The task is to find the biaxial strain in the (11-20) plane at which Li8PbO6 (R-3) has a mean nearest-neighbour distance of 1.955 Å, within 0.002 Å. The calculations use MACE-MPA-0 in MACE. The available settings are limited to -3, -2, -1 and 0 %.

The search begins at 0 %, which gives 1.960 Å. So far the value is too high. It is known that stretching a crystal usually moves its atoms apart. This points to -1 % as the next setting. The result is 1.952 Å. The settings -1 % and 0 % are neighbours. The target 1.955 Å lies between their results. Neither result is within the tolerance. The closest is -1 %, with 1.952 Å. A straight line between the two results reaches 1.955 Å at about -0.6 %.